Finding the share of K replaced by Na that sets the lattice parameter c of K2BaSnO4 (C2/m)

At which share of K replaced by Na does the lattice parameter c of K2BaSnO4 (C2/m) reach 6.54 Å, within 0.01 Å? Calculations with PBE+D3(BJ) in SIESTA answer this. Only the values 0, 25, 50, 75 and 100 % can be sampled in the calculations.

The first run, at 0 %, gives 6.48 Å. Run one used the outermost setting, and the value came out too low. The remaining settings are all on one side. The search moved to 50 %. This run gave 6.52 Å.

The last two runs, joined by a straight line, point to about 75 %. At 75 %, the nearest available setting, the result is 6.54 Å. The result is within the tolerance, so the search stops. In total we made three runs.